Which pressure gives Cd5SeS4 (R3m) a mean nearest-neighbour distance of 2.4965 Å, to a tolerance of 0.0030 Å? Runs with vdW-DF-C09 in SIESTA 5.4.2 settle the question. Calculations are available at the following settings only: 0, 2, 4 and 6 GPa.

The first calculation, at 0 GPa, yields 2.5432 Å.
The search has so far produced a value that is too high. Because pressure usually brings the atoms closer together, it proceeds to 2 GPa, where the result is 2.5181 Å.
A straight line through the last two runs reaches the target at about 3.7 GPa. The nearest available setting, 4 GPa, gives 2.4959 Å.
This falls within the tolerance of the target, so the search ends.